## Which of the crystals of space group I4mm that contain platinum has the required elastic constant C44

The task is to find which of 14 crystals of space group I4mm that contain platinum has an elastic constant C44 of 102.25 GPa, within 4.00 GPa. The elastic constant C44 is computed with PET-OMat-S in UPET, one candidate at a time. The formation energies of the candidates, known from earlier calculations, are as follows:

```
candidate   formation energy (eV/atom)
Fe2Co2Pt3                      -0.1123
Fe2NiPt2                       -0.0807
CoPtRuSi6                      -0.4069
FeNi3Pt                        -0.0418
Fe2Ni2Pt                       -0.0916
AlCuPt                         -0.5795
YCdPt                          -0.7613
LaNiPtSi2                      -0.8778
NaPtGe3                        -0.2846
CoNiPt                         -0.0555
SrPtSn3                        -0.6161
FeNiPt                         -0.1075
AlNiPt                         -0.6405
Al4CoNiPt2                     -0.7886
```

Among crystals of space group I4mm that contain platinum, a higher formation energy has mostly gone with a higher elastic constant C44 in earlier results, and this guides which candidate to try next. We start with FeNi3Pt. It gives 108.92 GPa. That is above the target, so the next candidate should have a lower formation energy: Fe2Ni2Pt, whose formation energy is -0.0916 eV/atom. It gives 112.32 GPa. The result for Fe2Ni2Pt moved away from the target, against the rule of thumb, so formation energy is not all that counts. The search continues. To bring the value down toward the target, we try a lower formation energy. Fe2Co2Pt3, at -0.1123 eV/atom, gives 96.70 GPa. Too low. We move to a crystal with a higher formation energy, namely FeNiPt (-0.1075 eV/atom), which gives 102.65 GPa. The calculation for FeNiPt gives 102.65 GPa, which meets the target. We stop here after four runs.